**Finding the thickness of a hydrogen-capped film with (10-10) faces that gives GeC (wurtzite) the wanted band gap**

Which thickness of a hydrogen-capped film with (10-10) faces gives GeC (wurtzite) a band gap of 2.718 eV, within 0.010 eV? Calculations with PBE in Quantum ESPRESSO 7.5 will tell us. Before guessing, remember that the setting can only be 8.4, 11.3, 14.1 and 16.9 Å, because those are the runs we are able to do.

At 16.9 Å, the first calculation comes out at 2.497 eV. Because the first run used an extreme setting and undershot, every remaining candidate lies on the same side. Next up is 11.3 Å, and it comes out at 2.606 eV.

Still short of the target after that step, so the next run goes further, to 8.4 Å. It gives 2.716 eV. Close enough to 2.718 eV, and the search ends after three runs.